Using LDA in GPAW, we calculate the surface energy of 8 films with (100) faces that contain selenium one at a time until one reaches 0.422 J/m², within 0.020 J/m². We already know the mean nearest-neighbour distance of each candidate from previous calculations. The values are as follows.

```
candidate,crystal structure,film,mean nearest-neighbour distance (Å)
PdSe2(100),Pa-3,6.2 Å,2.45
Zn3SeS2(100),Imm2,5.7 Å,2.26
GaTlSe2(100),I4/mcm,7.8 Å,2.60
Sc2GeTe2Se2(100),Imm2,5.6 Å,2.58
GaCu2BSe4(100),I-4,5.3 Å,2.12
Li2Bi2Se3S(100),Imm2,11.2 Å,2.63
CuBiSeO(100),P4/nmm,5.8 Å,2.28
Bi2Se3(100),Pnma,5.8 Å,2.73
```

Earlier results on films with (100) faces that contain selenium point to a trend: where the mean nearest-neighbour distance is larger, the surface energy is mostly lower. This trend guides the choice.

We start with Sc2GeTe2Se2(100), whose surface energy comes out at 0.295 J/m².

The value is too low. Next comes PdSe2(100), whose mean nearest-neighbour distance of 2.45 Å is smaller, and it gives 0.422 J/m².

This is the crystal we are looking for, so the search stops here.